### Thickness of a film with (010) faces required for a target density of states near the Fermi level in WSiGe (Cmmm)

Calculations with PBE, carried out in SIESTA 5.4.2, were used to determine the thickness of a film with (010) faces at which the density of states near the Fermi level of WSiGe (Cmmm) equals 0.389 states/eV per atom within 0.030 states/eV per atom. Results exist for the settings 4, 8.1, 12.1 and 16.2 Å only. Intermediate settings were not computed.

The search begins at 4 Å, where the result is 1.011 states/eV per atom. A value that is too high at the outermost setting leaves only one direction open. This was the outcome of the first run, and the search continued with 8.1 Å, which gave 0.467 states/eV per atom.

The previous step approached the target without reaching it. A run further on, at 16.2 Å, yields 0.381 states/eV per atom. The search therefore ends, having required three runs in total.